The target is a transverse speed of sound of 3.695 km/s, with a tolerance of 0.080 km/s, among 9 crystals of three elements. Each candidate is calculated in turn with PBE+D3(BJ) in CP2K. The following table lists the known mean atomic mass of each candidate.

| candidate | structure | mean atomic mass (u) |
|---|---|---|
| MgCuSn | half-Heusler | 68.85 |
| Al2SbAs | P-4m2 | 62.66 |
| BaSnO3 | cubic perovskite | 60.81 |
| CsPbCl3 | cubic perovskite | 89.29 |
| Cd2TeSe | P-4m2 | 107.85 |
| ZnHgS2 | P6_3mc | 82.52 |
| Sn2AsP | P4/mmm | 85.83 |
| Sr3BiN | Pm-3m | 97.17 |
| Al3As2P | I-4m2 | 43.63 |

Earlier results for crystals of three elements show that those with a higher mean atomic mass mostly have a lower transverse speed of sound. This guides the choice of candidates.

First in line is CsPbCl3, with a transverse speed of sound of 1.618 km/s. With the result too low, Al3As2P follows, having a lower mean atomic mass of 43.63 u. It gives 3.643 km/s. The search ends here, since this crystal meets the target of 3.695 km/s.